### How biaxial strain in the (010) plane controls the volume per atom of Ti3NbCo12 (Cmmm)

At what biaxial strain in the (010) plane does the volume per atom of Ti3NbCo12 (Cmmm) reach 10.957 Å³, within 0.020 Å³? Calculations with PBEsol in VASP answer this. For this search, the available settings are -2.25, -1.5, -0.75 and 0 %. Values in between cannot be calculated.

Run one is at −2.25 %. It yields 10.746 Å³.

We know that stretching a crystal usually gives it more volume. The current value is too low. This points to −0.75 % as the next setting. The result is 10.957 Å³.

The result matches 10.957 Å³ within the tolerance. We stop here.